**Searching over the biaxial strain in the (001) plane for a wanted band gap in CsCdCl3 (cubic perovskite)**

The question is at what biaxial strain in the (001) plane the band gap of CsCdCl3 (cubic perovskite) equals 3.72 eV, give or take 0.01 eV. Each run is an mBJ calculation in VASP 6.6.1. The geometries used here had been relaxed with PBEsol first. Keep in mind that runs are restricted to 0, +1, +2 and +3 %.

At +2 %, the result is 3.75 eV. That is too high. One run alone does not tell which way to go, so the next is at +1 %. It gives 3.78 eV.

A straight line through the last two runs reaches the target at about +3.0 %. The nearest available setting is +3 %, which gives 3.72 eV. That matches 3.72 eV within the tolerance, so no more runs are needed.